Search for a target minimum direct gap among crystals that contain carbon

Among 10 crystals that contain carbon, a crystal with a minimum direct gap of 3.84 eV, within 0.10 eV, is sought. Candidates are calculated one after another with r2SCAN, using VASP. Earlier calculations provide the mean nearest-neighbour distance for every candidate. These values are given in the following table.

| candidate | structure | mean nearest-neighbour distance (Å) |
|---|---|---|
| Si4GeC5 | Imm2 | 1.89 |
| LiAlC | half-Heusler | 2.12 |
| GeSiC2 | P6_3mc | 1.91 |
| Si3GeC4 | P3m1 | 1.89 |
| Si2GeC3 | P6_3mc | 1.90 |
| TaGaC2 | P6_3mc | 2.02 |
| YCO | C2/m | 1.91 |
| CsAlC2O6 | R-3 | 1.52 |
| Cs4PbTeC | R3m | 3.25 |
| CaC2 | R-3m | 1.70 |

Earlier results show a trend for crystals that contain carbon: those with a larger mean nearest-neighbour distance mostly have a smaller minimum direct gap. Candidates are chosen with this in mind.

Beginning with Cs4PbTeC, the calculation yields a minimum direct gap of 1.21 eV. Because the result lies below the target, the choice falls on a crystal with a smaller mean nearest-neighbour distance, namely LiAlC (2.12 Å). The calculated value is 3.85 eV. This satisfies the tolerance, so the crystal is the one sought. The search required two runs in total.